The task: find the strain along [001] under uniaxial stress at which the effective hole mass of TaNbO5 (Pmm2) comes to 1.953 mₑ, within 0.007 mₑ. The runs use PBE in VASP. For this search, the available settings are -3, -2, -1 and 0 %. Values in between cannot be calculated.

First try: 0 %. This gives 2.094 mₑ. The first run used the setting at one end of the range. Its result was too high. Only settings on one side remain, so -2 % comes next. It gives 2.013 mₑ. By a straight line through the last two points, the target lies at about -3.5 %. The run at -3 %, the nearest setting, gives 1.956 mₑ. It meets the tolerance. In total the search took three runs.